Picking from crystals that contain lithium a crystal with the right effective electron mass

Here is the search for an effective electron mass of 0.27 mₑ, within 0.01 mₑ, among 12 crystals that contain lithium. The effective electron mass was calculated for one candidate at a time, with PBEsol in Quantum ESPRESSO.

The table below gives the minimum direct gap for each candidate, taken from earlier calculations.

```
candidate	structure	minimum direct gap (eV)
SrLi4N2	I4_1/amd	1.238
SrLiGaP2	I-4m2	0.799
LiAsO3	R-3c	2.559
Li3Ag3BrCl5	P3m1	1.412
LiIn2AgTe4	I-4	0.808
NaLiB2Cl8	Amm2	5.657
Li2Ta2PbO7	I4/mmm	2.811
LiAlTe2	I-42d	2.197
KLiTa2O6	Cmmm	2.409
NaLiB2H8	Amm2	6.449
Li2SnO2	P-3m1	1.128
Li3P	P6_3/mmc	2.054
```

I chose candidates with one trend in mind: in earlier results for crystals that contain lithium, those with a larger minimum direct gap tend to have a larger effective electron mass. The first candidate was LiAlTe2, with an effective electron mass of 0.38 mₑ. Being above the target, this pointed towards a smaller minimum direct gap, so I took SrLi4N2 next, with a minimum direct gap of 1.238 eV, and got 0.27 mₑ. So this is the crystal in question, and the search ended after two runs.